### Target density for CaTe (rock salt): search over pressure

For CaTe (rock salt), we look for the pressure at which the density equals 4.536 g/cm³ to within 0.030 g/cm³. Each run uses r2SCAN+D3(BJ) in VASP. We can run the calculation at 0, 2, 4, 6 and 8 GPa, but not at any other setting.

The search begins at 0 GPa, which gives 4.361 g/cm³.
Setting 2 GPa is tried next and gives 4.556 g/cm³. The choice follows from the last result being too low, since pressure raises the density.
The result is close enough to 4.536 g/cm³, and no further runs are needed.